The aim is to determine at which biaxial strain in the (100) plane the in-plane stress of PdSn (Pnma) reaches 0.82 GPa, within 0.10 GPa. This is addressed with calculations at the PET-OMat-S level in UPET. Calculations are available only at -2, -1, +1 and +2 %.

The search begins at -2 %, where the result is -1.34 GPa. Because more stretching needs more tensile stress, a value that is too low points to -1 % as the next setting. This run gives -0.59 GPa. The last two results, joined by a straight line, point to about +0.9 %. The nearest available setting is used, at +1 %, and gives 0.47 GPa. A straight line through the last two runs reaches the target at about +1.7 %. The nearest available setting lies at +2 %, where the result is 0.75 GPa. The result meets the target of 0.82 GPa within the tolerance, so the search stops after four runs.